### Finding the biaxial strain in the (001) plane that gives ScN (rock salt) the wanted maximum zone-centre phonon frequency without LO shift

Here's the question: at which biaxial strain in the (001) plane does the maximum zone-centre phonon frequency without LO shift of ScN (rock salt) reach 342.00 cm⁻¹, to within 5.00 cm⁻¹? We answer it with PBE calculations in SIESTA. Before guessing, remember that the setting can only be -3, -2, -1 and 0 %, because those are the runs we are able to do.

We start at 0 % and get 290.01 cm⁻¹. Look at where we started: an end of the range, and the value was already too low. Only one direction is left, so we go to −2 %, which gives 341.52 cm⁻¹. Here the result is inside the tolerance, and the search is done after two runs.